This search targets a lattice parameter c of 16.38 Å, within 0.03 Å, for Al2Ge2Te5 (P-3m1). The variable is the pressure, and rev-vdW-DF2 calculations in Quantum ESPRESSO 7.5 supply each value. Runs are available at 0, 1, 2 and 4 GPa and at no other settings.

A first run at 0 GPa returns 16.79 Å. The current result is too high, and pressure usually shortens the lattice parameters. The next run therefore uses 1 GPa and yields 16.55 Å. A linear estimate places the target at about 1.7 GPa. Taking the nearest available setting, 2 GPa, we obtain 16.38 Å. This value, 16.38 Å at 2 GPa, meets the target, and the search stops.

The runs discussed above appear in order in the following table.

| pressure (GPa) | c (Å) |
|---|---|
| 0 | 16.79 |
| 1 | 16.55 |
| 2 | 16.38 |